Calculations with PBEsol in SIESTA were used to find the pressure at which the density of ZrO (P-62m) came to 7.20 g/cm³, to within 0.03 g/cm³. Runs were available for 0, 5, 10, 15 and 20 GPa, and only for these.

At 0 GPa, the starting point, the result was 7.03 g/cm³.

It is known that pressure raises the density. With the value too low, 5 GPa was chosen next and gave 7.19 g/cm³. Since this met the target within the tolerance, the search was complete after two runs.